Which of 8 crystals that contain platinum has a density of states near the Fermi level of 0.476 states/eV per atom, within 0.010 states/eV per atom? The density of states near the Fermi level is calculated for one candidate at a time, with MS-B86bl in VASP 6.6.1.

Earlier calculations give the volume per atom for every candidate. These values are listed here.

| candidate | structure | volume per atom (Å³) |
|---|---|---|
| PtSn4 | Ccce | 23.731 |
| Ti2PtSi2 | P4/mbm | 14.742 |
| Al3Pt | P6_3/mmc | 15.969 |
| Fe3Pt | Cu3Au type | 12.884 |
| PtSi4 | Ccce | 15.098 |
| PtSn2 | Pnnm | 22.959 |
| AuPt | R-3m | 15.902 |
| TaAlCoPt | P4mm | 13.740 |

For crystals that contain platinum, earlier results link volume per atom and density of states near the Fermi level. A larger volume per atom mostly means a lower density of states near the Fermi level. The next candidate is chosen on that basis. Fe3Pt is calculated first. It gives 1.037 states/eV per atom. The value is too high, so the search moves to a larger volume per atom. PtSn2 has 22.959 Å³, and its result is 0.467 states/eV per atom. This is the crystal that was looked for. The search ends here.